Candidates among crystals that contain sulfur for a specified mean nearest-neighbour distance

I search 11 crystals that contain sulfur for a mean nearest-neighbour distance of 2.671 Å ± 0.020 Å, calculating one candidate after another with PBE+D3(BJ) in VASP 6.6.1. The table shows the mean atomic mass, which is known for all candidates.

```
candidate      structure  mean atomic mass (u)
Zn4S3O                Cm                    47
Re2Se3S             P3m1                   107
TiWSe3S             P3m1                    83
TiW3Se2S6           Imm2                    79
TaNbSe2S2             Cm                    83
Hf4Te3Se3S2         P3m1                   116
WMoSeS3             P3m1                    76
SiS2               I-42d                    31
NiPSeS2               C2                    47
Hf2Sn2Te4SeS3         Pm                   107
MoSeS                R3m                    69
```

Earlier results for crystals that contain sulfur show that those with a higher mean atomic mass mostly have a larger mean nearest-neighbour distance. I use this to guide the choice. The first candidate is WMoSeS3, and its mean nearest-neighbour distance comes out as 2.425 Å. Below the target, so the next candidate should have a higher mean atomic mass. Re2Se3S, at 107 u, gives 2.484 Å. The result is below the target. Next is Hf4Te3Se3S2, whose mean atomic mass is higher at 116 u. It gives 2.672 Å. This crystal meets the target, which ends the search after three runs.